Let's search 8 crystals of space group P-3m1 that contain carbon for one whose elastic constant C44 comes to 71.7 GPa, within 3.0 GPa, calculating one candidate at a time with PET-OMAD-S in UPET.

So we start from what earlier calculations give for the formation energy of each candidate:

```
candidate  formation energy (eV/atom)
ZrMo3C2N2                     −0.3493
HfTaAlC                       −0.6526
Ti3CN2                        −1.6566
Hf3CN2                        −1.6885
HfMoCN                        −0.5958
BaAl2C2                        0.0137
Zr3CN2                        −1.6716
ZrTa5C6                       −0.7569
```

Earlier results for crystals of space group P-3m1 that contain carbon show that those with a higher formation energy mostly have a lower elastic constant C44, so we use that to choose.

1. Starting with HfMoCN, we get an elastic constant C44 of 166.0 GPa.
2. That is too high, so a crystal with a higher formation energy comes next: BaAl2C2, with a formation energy of 0.0137 eV/atom. It gives 72.5 GPa.

So this is the crystal we were looking for.